The question addressed here is which of 10 crystals that contain boron has a density of states near the Fermi level of 0.307 states/eV per atom, within 0.005 states/eV per atom. The density of states near the Fermi level is calculated with MS-PBEl in VASP 6.6.1 for one candidate at a time.

The mean atomic mass of each candidate is already known and is listed in the table below.

| candidate | structure | mean atomic mass (u) |
|---|---|---|
| BAs | NiAs type | 42.87 |
| BaPt2B2 | I4/mmm | 109.82 |
| CrB2 | P6/mmm | 24.54 |
| NbB2 | P6/mmm | 38.18 |
| AgPbBO4 | I-4 | 55.70 |
| BAs | rock salt | 42.87 |
| MnB2 | P6/mmm | 25.52 |
| BaRh2B2 | I4/mmm | 72.95 |
| BaIr2B2 | I4/mmm | 108.68 |
| Ta2WB6 | R-3m | 67.84 |

Among crystals that contain boron, a higher mean atomic mass has mostly gone together with a lower density of states near the Fermi level in earlier results, which provides a guide for the search. The search opens with NbB2, for which the density of states near the Fermi level comes to 0.334 states/eV per atom. Since this is too high, a crystal with a higher mean atomic mass is taken next: AgPbBO4, with a mean atomic mass of 55.70 u, which gives 0.286 states/eV per atom. Since this is too low, a crystal with a lower mean atomic mass is taken next: BAs (NiAs type), with a mean atomic mass of 42.87 u, which gives 0.307 states/eV per atom. It follows that this is the crystal being looked for, found after three runs.